Among 16 films that contain nitrogen, the search looks for a work function of 2.63 eV, within 0.10 eV. Each candidate receives its own calculation with LDA in CP2K.

The following table gives the mean nearest-neighbour distance of each candidate from earlier calculations.

| candidate | crystal structure | film | mean nearest-neighbour distance (Å) |
|---|---|---|---|
| Ti2N(001) | I4_1/amd | 6.7 Å | 2.02 |
| CdCN2(10-10) | R-3m | 4.1 Å | 1.47 |
| ScTiN2(010) | Pmmn | 4.4 Å | 2.05 |
| In5As3N2(001) | – | 14 Å, N at the surface | 2.48 |
| Al3B2N5(001) | – | 10 Å, B at the surface | 1.76 |
| ScN(001) | – | 11 Å, Sc at the surface | 2.15 |
| Sc2AlN3(100) | C2/m | 4.6 Å | 1.97 |
| VN(11-20) | WC type | 5.4 Å | 1.93 |
| ZrN(001) | rock salt | 13.7 Å | 2.21 |
| Y2Sc3N5(001) | – | 11 Å, Y at the surface | 2.20 |
| TiN(001) | rock salt | 8.5 Å | 2.01 |
| Ag3NO3(010) | – | 9 Å, N at the surface | 2.00 |
| Ti4CN3(010) | C2/m | 7.5 Å | 2.01 |
| ZrAlMoN3(110) | I4mm | 8.6 Å | 2.02 |
| V2CN(110) | P4/mmm | 8.3 Å | 1.96 |
| Ti4CN(100) | I-4m2 | 6.2 Å | 2.02 |

Earlier results for films that contain nitrogen show that those with a larger mean nearest-neighbour distance mostly have a smaller work function. This guides the choice of candidates.

A calculation for V2CN(110), the first candidate, gives a work function of 4.47 eV.

That is too high, so the next candidate has a larger mean nearest-neighbour distance: Y2Sc3N5(001), with a mean nearest-neighbour distance of 2.20 Å. It gives 2.78 eV.

The last two results, joined by a straight line, point to a mean nearest-neighbour distance of about 2.22 Å. ZrN(001) (2.21 Å) lies nearest and gives 2.65 eV.

The search ends here, after three runs, with this crystal as the answer.